## Pressure required for a given electronic permittivity of Al2GaAs2P (P3m1)

The aim is to find the pressure at which the electronic permittivity of Al2GaAs2P (P3m1) reaches 10.08, within 0.01. This is determined with PBEsol calculations in VASP 6.6.1. Runs are available at 0, 0.5, 1 and 2 GPa and at no intermediate or further settings.

The first run, at 0 GPa, gives 10.29. With the first run at the edge of the range giving too high a value, the search could only move in one direction. 0.5 GPa was therefore used next and gave 10.23. A straight line through the last two runs reaches the target at about 1.75 GPa. The nearest available setting is 2 GPa, which gives 10.09. This meets the target within the tolerance. The search stops here, with three runs made in total.